Searching among crystals of space group Pm-3n for a crystal with a chosen longitudinal speed of sound

Target for this search: a longitudinal speed of sound of 6.07 km/s, within 0.10 km/s, among 12 crystals of space group Pm-3n. Candidates are calculated in turn with r2SCAN in the unnamed plane-wave code. For all candidates the mean atomic mass is known in advance, as the table shows.

| candidate | mean atomic mass (u) |
|---|---|
| Nb3Sb | 100.1 |
| Ta3Si | 142.7 |
| Nb3Bi | 121.9 |
| Nb3Ir | 117.7 |
| Zr3Al | 75.2 |
| Mo3Si | 79.0 |
| V3Si | 45.2 |
| Mo3Ge | 90.1 |
| AgMo3 | 98.9 |
| TiMo3 | 83.9 |
| Hf3Ge | 152.0 |
| V3Ni | 52.9 |

Guiding the choice is a rule from earlier results for crystals of space group Pm-3n: as mean atomic mass rises, longitudinal speed of sound mostly falls.

The search begins with Nb3Bi, which gives 5.00 km/s. The value lies below the target. A candidate with a lower mean atomic mass is needed. TiMo3, at 83.9 u, gives 6.04 km/s. With this result the crystal that was looked for has been found.